For Al5InN6 (P3m1), the pressure giving a lattice parameter c of 15.11 Å within 0.02 Å is sought by calculation (SCAN, VASP 6.6.1). Available settings for the runs: 0, 5, 10, 15 and 20 GPa. No other values can be run.

At 0 GPa the first run gives 15.44 Å.
With the value too high, 5 GPa is taken next, since pressure usually shortens the lattice parameters. Obtained: 15.31 Å.
From a linear estimate through the last two points, the target lies at about 12.7 GPa. The nearest setting available is 15 GPa, which gives 15.10 Å.
The target was 15.11 Å, and this result is within tolerance. Done.

Each of the runs above appears in the following table, earliest first.

```
pressure (GPa)	c (Å)
0	15.44
5	15.31
15	15.10
```